The question is which biaxial strain in the (001) plane brings the strain normal to the plane of LaPb3 (Cu3Au type) to 2.914 %, within 0.300 %. Runs with PBEsol in GPAW 26.7.0 are used to find it. Each calculation must use one of the settings -2, -1, +1 and +2 %. Settings outside this list are not available.

The initial setting is −1 %. It gives 1.383 %. The value obtained so far was too low. It is known that a crystal that is stretched in a plane usually gets thinner across it. The next run therefore used −2 %, on the side this points to. It gave 2.719 %. With this result, the target of 2.914 % is met within the tolerance. The search is complete.